The aim was to identify which of 11 crystals that contain oxygen had a bulk modulus of 176.05 GPa within 4.00 GPa. Candidates were calculated one after the other with PBEsol in the unnamed code.

Earlier calculations had provided the formation energy for every candidate, as summarised in the following table.

<table>
<tr><th>candidate</th><th>formation energy (eV/atom)</th></tr>
<tr><td>TaSbO5 (P2/m)</td><td>−2.0377</td></tr>
<tr><td>BaSrHfTiO6 (P4_2/mmc)</td><td>−3.3050</td></tr>
<tr><td>Li4MgZnSiGeO8 (Pm)</td><td>−2.2799</td></tr>
<tr><td>BaNb2PbO6 (P4/mmm)</td><td>−2.5067</td></tr>
<tr><td>LaScAl2O6 (P-3m1)</td><td>−3.1549</td></tr>
<tr><td>Bi4TeSeO4 (Cmmm)</td><td>−0.9792</td></tr>
<tr><td>Hf2N2O (Cmc2_1)</td><td>−2.0229</td></tr>
<tr><td>In2O3 (R-3c)</td><td>−1.6248</td></tr>
<tr><td>MgFeO2 (P4/mmm)</td><td>−1.6388</td></tr>
<tr><td>SrAl2Ge2O8 (P-3)</td><td>−2.4901</td></tr>
<tr><td>GeSb2O6 (R3)</td><td>−1.2414</td></tr>
</table>

The selection relied on a trend observed earlier for crystals that contain oxygen: where the formation energy was higher, the bulk modulus was mostly lower.

The first candidate was In2O3, with a calculated bulk modulus of 166.19 GPa.

The value lay below the target, and the search moved to a lower formation energy. The candidate MgFeO2, with a formation energy of −1.6388 eV/atom, gave 141.16 GPa.

The result for MgFeO2 moved away from the target, contrary to the rule of thumb, so the formation energy did not determine the outcome alone. The search continued. As the result was too low, Li4MgZnSiGeO8 followed, with a lower formation energy of −2.2799 eV/atom. It gave 91.71 GPa.

Contrary to the guiding tendency, the result for Li4MgZnSiGeO8 moved away from the target. Factors other than the formation energy evidently played a role, and the search continued. As the result was too low, BaSrHfTiO6 followed, with a lower formation energy of −3.3050 eV/atom. It gave 175.88 GPa.

The result met the target of 176.05 GPa within the tolerance, and this crystal was taken as the one sought.